# The transverse speed of sound across crystals of space group Pca2_1: a search for one value

Which of 8 crystals of space group Pca2_1 has a transverse speed of sound of 3.810 km/s, within 0.040 km/s? We calculate the transverse speed of sound with MACE-MPA-0 in MACE 0.3.16, one candidate at a time. The table lists the mean nearest-neighbour distance of every candidate, taken from earlier calculations.

| candidate | mean nearest-neighbour distance (Å) |
|---|---|
| TiNbO4 | 1.963 |
| LiSnNO | 1.995 |
| ZnSnO3 | 2.041 |
| PdPtTe4 | 2.760 |
| CdSnO3 | 2.117 |
| ZnAlNO | 1.885 |
| HfO2 | 2.075 |
| CuSnO3 | 2.035 |

Earlier results for crystals of space group Pca2_1 show that those with a larger mean nearest-neighbour distance mostly have a lower transverse speed of sound. We use this to guide the choice.

The first candidate is LiSnNO. It gives 2.756 km/s. We need a higher value, so we choose ZnAlNO, with a smaller mean nearest-neighbour distance of 1.885 Å. Its result is 4.071 km/s. Joining the last two results with a straight line, we expect the target near a mean nearest-neighbour distance of 1.907 Å. The nearest candidate left is TiNbO4, with 1.963 Å. It yields 3.325 km/s. The three runs do not produce a match. We expect the wanted crystal to have a mean nearest-neighbour distance between 1.885 Å and 1.963 Å, based on the results so far and the guiding rule, yet no untried candidate falls between these values. The closest result remains 4.071 km/s, for ZnAlNO.